We look for a band gap of 2.46 eV, within 0.10 eV, among 17 crystals that contain sulfur, calculating one candidate at a time with LAK in VASP 6.6.1. The crystal structures were relaxed beforehand with another method, r2SCAN. Each candidate's mean atomic mass is already available:

```
candidate   structure  mean atomic mass (u)
Sn4Te2SeS        C2/m                 105.1
Zn2CdS3        Cmc2_1                  56.6
Mg3Zn5S8           Pm                  41.0
BaSrSn2S6        Imm2                  65.5
TaTlS3           Pnma                  96.3
Sn2Te3S          R-3m                 108.7
Cr2CdS4        spinel                  49.2
MnCr2S4        spinel                  41.0
Hf2SeS           Imm2                 117.0
Cu2SnS3          Imm2                  57.0
PbSbS2Br         C2/m                  94.6
Hg6TeS5            C2                 124.3
Na3LiZn2S4       Imm2                  33.5
SrAgHS         P4/nmm                  57.1
Al2Cu3S6           R3                  39.7
Al2Hg3S6           R3                  77.1
Cd3Se2S            R3                  87.9
```

Earlier results show a rule for crystals that contain sulfur: if the mean atomic mass is higher, the band gap is mostly smaller. The choice follows this rule.

Candidate one is Hf2SeS, and its band gap is 0.00 eV.

The result is below the target, so we move to a lower mean atomic mass. The crystal Cr2CdS4, at 49.2 u, gives 1.61 eV.

Too low. We pick a crystal with a lower mean atomic mass, Na3LiZn2S4 (33.5 u), and get 2.41 eV.

This crystal meets the target within the tolerance, and the search ends after three runs.